**Which of the crystals that contain aluminium reaches a chosen shear modulus**

Using PBEsol in VASP, we calculate the shear modulus of 10 crystals that contain aluminium one after the other until one reaches 71 GPa within 2 GPa.

The following table gives, for every candidate, the formation energy known from earlier calculations.

| candidate | structure | formation energy (eV/atom) |
|---|---|---|
| Al4GaAs3P2 | I-4m2 | −0.45 |
| AlGa2In3Sb6 | C222 | −0.08 |
| Al2CuAgO4 | P-6m2 | −2.11 |
| Ti3Al2Mo | P-3m1 | −0.38 |
| Al8SbAs7 | Pmm2 | −0.38 |
| Al2Ga2GeO8 | C2/m | −2.39 |
| Al2S3 | R-3c | −1.10 |
| AlCu3 | Cu3Au type | −0.19 |
| Mg2AlGa3O8 | R-3m | −2.45 |
| Cs2AlCuCl6 | P-3m1 | −1.58 |

The choice of the next candidate follows a trend seen in earlier results for crystals that contain aluminium: a higher formation energy mostly comes with a lower shear modulus. We take Al8SbAs7 first and obtain a shear modulus of 38 GPa. We are below the target and move to Cs2AlCuCl6, whose formation energy of −1.58 eV/atom is lower. This gives 7 GPa. Contrary to the rule of thumb, Cs2AlCuCl6 takes us further from the target. The formation energy alone does not decide the outcome, and the search goes on. Since the result falls short of the target, the next candidate has a lower formation energy. We take Mg2AlGa3O8 (−2.45 eV/atom) and find 82 GPa. From a linear estimate through the last two points, the target requires a formation energy near −2.32 eV/atom. The nearest remaining candidate is Al2Ga2GeO8, at −2.39 eV/atom, which gives 91 GPa. The rule of thumb fails for Al2Ga2GeO8, whose result lies further from the target. The formation energy therefore does not determine everything, and we carry on. We are above the target and move to Al2CuAgO4, whose formation energy of −2.11 eV/atom is higher. This gives 71 GPa. This is the crystal the search looks for, and the search ends after five runs.